Task: find which of 13 crystals that contain antimony has a mean nearest-neighbour distance of 2.50 Å within 0.02 Å, calculating the mean nearest-neighbour distance with PBE+D3(BJ) in GPAW for one candidate at a time. The table gives the known mean atomic mass for every candidate.

```
candidate	mean atomic mass (u)
Ga2SbP (P3m1)	73
CuSbPCl (P3m1)	63
Sb2TeSe2 (R-3m)	106
SbPS4 (P3m1)	47
HfSbCl (P3m1)	112
NaSbI2Cl2 (P3m1)	78
In3Sb2As (Imm2)	110
CaMg2Sb2 (P-3m1)	66
In3Sb3Te4SeS4 (Cm)	95
VBi2SbI2 (P-6m2)	141
Ga2Sb2Te3Se3 (Cm)	100
GaIn2Sb3 (P3m1)	111
NbSbP2Cl2 (P3m1)	58
```

For crystals that contain antimony, earlier results link a higher mean atomic mass mostly to a larger mean nearest-neighbour distance. The next candidate is picked accordingly.

First: VBi2SbI2, giving 3.03 Å.

The result is too high. NbSbP2Cl2, with the lower mean atomic mass of 58 u, follows and gives 2.60 Å.

Above the target, so a lower mean atomic mass is needed: SbPS4, at 47 u, gives 2.49 Å.

This crystal is therefore the answer, found after three runs.